# Matching a required formation energy within crystals that contain beryllium

We search 8 crystals that contain beryllium for a formation energy of -1.0820 eV/atom within 0.0400 eV/atom, running PET-MAD-S 1.6 in UPET on one candidate after another. The following table gives the mean nearest-neighbour distance of the candidates, taken from earlier calculations.

| candidate | structure | mean nearest-neighbour distance (Å) |
|---|---|---|
| LiBeSb | P6_3mc | 2.55 |
| BeCuSn2As4 | I-4 | 2.37 |
| LiBe2Ge2 | P4/nmm | 2.39 |
| ZnBe3Se2S2 | I4/mmm | 2.36 |
| Be2CdHgS4 | P3m1 | 2.24 |
| BeHgS2 | P-4m2 | 2.25 |
| LiBeBi | P6_3/mmc | 2.68 |
| Be3CdF8 | C2/m | 1.70 |

Within crystals that contain beryllium, a larger mean nearest-neighbour distance mostly means a higher formation energy, as earlier results show. This trend steers the selection.

We start with LiBeBi, which gives -0.0382 eV/atom.

The result exceeds the target. We move to a smaller mean nearest-neighbour distance and take BeCuSn2As4 (2.37 Å), which yields -0.1246 eV/atom.

Too high. The next choice is Be2CdHgS4, with a smaller mean nearest-neighbour distance of 2.24 Å, and it returns -0.7378 eV/atom.

To bring the value down, we pick a crystal with a smaller mean nearest-neighbour distance, Be3CdF8 at 1.70 Å. It gives -2.9843 eV/atom.

After four runs, the search stops with no hit. The rule that guides it points to a mean nearest-neighbour distance from 1.70 Å to 2.24 Å, and the remaining candidates all lie outside that window. Be2CdHgS4 comes closest, with -0.7378 eV/atom.